We search 13 crystals that contain germanium for a minimum direct gap of 3.826 eV within 0.200 eV, computing one candidate at a time with SCAN in VASP. You start from structures that were already relaxed with r2SCAN. For each candidate you already know the mean atomic mass, as listed here.

```
candidate,structure,mean atomic mass (u)
Zr3GeO8,Amm2,39.5
Si3Ge,C2/m,39.2
ZrHf2GeO8,P2,54.1
La3AgGeS7,P6_3,68.5
ZrSiGeO6,P2,32.0
Li2GeF6,P321,22.3
MgGeO2,Pnma,32.2
GePb3Se4,P4/mmm,126.3
HfGeO4,P2_1/c,52.5
SiGeO4,P2_1/c,27.5
Ge3Sn2Se4S,Cm,80.3
Si4GeSn,P3m1,50.6
MgCdGe2O4,P4mm,43.2
```

For crystals that contain germanium, previous calculations show that mean atomic mass and minimum direct gap mostly move in opposite directions. A higher mean atomic mass thus points to a smaller minimum direct gap, and we choose accordingly.

First you compute Ge3Sn2Se4S and get 0.177 eV. Since the value falls short of the target, MgGeO2 comes next, with a lower mean atomic mass of 32.2 u. It gives 1.416 eV. To raise the value, you take Li2GeF6, with a lower mean atomic mass (22.3 u), and obtain 7.401 eV. From a linear estimate, the target sits at a mean atomic mass of about 28.2 u. SiGeO4, with 27.5 u, is the nearest candidate left and gives 3.802 eV. The value is close enough to 3.826 eV, so this crystal is the answer.